## Screening crystals that contain tungsten for a target elastic constant C12

The question was which of 8 crystals that contain tungsten had an elastic constant C12 of 32 GPa, within 1 GPa. The elastic constant C12 was calculated with r2SCAN+D3(BJ) in the unnamed code, one candidate at a time. The volume per atom of each candidate was known from earlier calculations and is listed in the following table.

| candidate | volume per atom (Å³) |
|---|---|
| W4TeS7 (P3m1) | 18.8 |
| WMoS4 (P-6m2) | 17.9 |
| LiWO3 (R-3c) | 10.3 |
| WTeSe (P-6m2) | 22.9 |
| WMoSe4 (P-6m2) | 20.5 |
| WSe2 (P6_3/mmc) | 20.5 |
| WMoSe2S2 (P-6m2) | 19.2 |
| WMoTe2Se2 (P-6m2) | 22.8 |

Among crystals that contain tungsten, a larger volume per atom had mostly gone with a lower elastic constant C12 in earlier results. The choice of candidates followed this trend. The first crystal calculated was WMoSe2S2. Its elastic constant C12 came out at 50 GPa. As the value was above the target, WMoTe2Se2 was calculated next, having a larger volume per atom, 22.8 Å³. It gave 34 GPa. The result exceeded the target, and a candidate with a larger volume per atom was chosen, WTeSe at 22.9 Å³. This gave 32 GPa. The crystal examined last was accordingly the one being looked for.